This search looks for the pressure at which the change in volume per atom of Co (hcp) hits -0.916 % to within 0.100 %, using PBEsol as implemented in Quantum ESPRESSO 7.5. Only 2.5, 5, 7.5 and 10 GPa are available as settings for a run.

We start at 5 GPa and get -1.887 %.

We are below the target and do not yet know which way to move. So the next run is at 10 GPa, which gives -3.673 %.

Fitting a straight line to the last two runs gives an estimate of about 2.3 GPa. We take 2.5 GPa, as close as we can get, and obtain -0.965 %.

That meets the target of -0.916 % within the tolerance, so no further runs are needed.